We look for the biaxial strain in the (111) plane that brings the strain normal to the plane of AlAs (zinc blende) to -0.298 %, allowing a deviation of 0.050 %. Each run uses PBEsol in Quantum ESPRESSO. The available settings are -1, -0.5, +0.5 and +1 %, and no other values can be run.

We start at -1 %. The result is 0.549 %. The value so far is too high. Since a crystal that is stretched in a plane usually gets thinner across it, the next setting to try is +0.5 %, which gives -0.268 %. No more runs are needed, since this result is within the tolerance of the target.